**The lattice parameter c of CaGa (Cmcm) as a function of share of Ga replaced by Sn, and where it meets the target**

We want to find the share of Ga replaced by Sn at which CaGa (Cmcm) has a lattice parameter c of 4.4085 Å, within 0.0050 Å. The runs are done with PBE, using SIESTA. It is worth stating the constraint explicitly: the only settings available for runs are 0, 8.33, 12.5 and 25 %.

The first run, at 25 %, gives 4.3604 Å.

The first run used a setting at one end of the available range, and its value came out too low. Only settings on one side remain, so the next run uses 12.5 %. It gives 4.4091 Å. That meets the tolerance, and we can stop after two runs.